This entry searches for the biaxial strain in the (010) plane at which Fe2CoPd (Pmmm) has a volume per atom of 12.133 Å³, within 0.004 Å³. All runs use PBEsol in Quantum ESPRESSO. Runs are available only at -1.5, -1, -0.5 and 0 %.

The first run is at 0 %. It gives 12.159 Å³.

The value is too high, and stretching a crystal usually gives it more volume. So -1 % comes next. It gives 12.104 Å³.

A linear estimate from the last two runs puts the target at about -0.47 %. The next run is at -0.5 %, the nearest setting. Result: 12.135 Å³.

This meets the target of 12.133 Å³. No further runs.